The aim is to identify, among 12 crystals of space group R-3m, a crystal with a band gap of 2.1 eV within 0.1 eV, calculating the band gap of one candidate after another with PBE in GPAW with local orbitals. The crystal structures used here had been relaxed beforehand with PBEsol. For each candidate, the table gives the mean atomic mass, which is known in advance.

| candidate | mean atomic mass (u) |
|---|---|
| Bi | 209 |
| Cd2TeSe | 108 |
| CdPbTe2 | 144 |
| NaInSe2 | 74 |
| Pb2TeS | 144 |
| Pb2TeSe | 155 |
| Sc2O3 | 28 |
| LiAgCl2 | 46 |
| ScAl3Cd2O8 | 34 |
| In2O3 | 56 |
| Ge2TeSe | 88 |
| NaYSe2 | 67 |

Earlier results for crystals of space group R-3m point to a tendency for the band gap to be smaller when the mean atomic mass is higher, and the search makes use of this.

The calculation for Ge2TeSe, the first candidate, yields a band gap of 0.2 eV. That is too low, so a crystal with a lower mean atomic mass is chosen next: Sc2O3, whose mean atomic mass is 28 u. It gives 2.1 eV. The value is close enough to the target of 2.1 eV, so the search ends with this crystal.